**Biaxial strain in its plane as a control on the band gap of InTe (single layer)**

At which biaxial strain in its plane does the band gap of InTe (single layer) reach 1.01 eV, within 0.03 eV? I answer this question with calculations using PBE in Quantum ESPRESSO. The available data are limited to the settings -2, -1, 0, +1 and +2 %.

The first run, at 0 %, gives 1.37 eV. The value is above the target, and a single run does not show which way to go. A second calculation at -2 % gives 1.65 eV.

On a linear estimate from the last two runs, the target lies at about +2.6 %. The next run was therefore at +2 %, which is as close as the settings allow, and it gives 1.03 eV. This meets the target of 1.01 eV within the tolerance, which concludes the search.